We want to know the pressure for which the lattice parameter a of Sr2ZnPdSi6 (Cm) comes to 10.8448 Å within 0.0300 Å. Calculations with PBE, carried out in ABINIT 10.8.3, will tell us. The calculations in this exercise can only be run at the following settings: 0, 5, 10, 15 and 20 GPa.

A first run at 5 GPa gives a value of 10.6493 Å. Since the value is too low and pressure usually shortens the lattice parameters, there is no need to test settings on the other side. The next run, at 0 GPa, produces 10.8497 Å.

The result is within the accepted tolerance, so we can stop. An interpolation between the runs places the exact value of 10.8448 Å at about 0.12 GPa.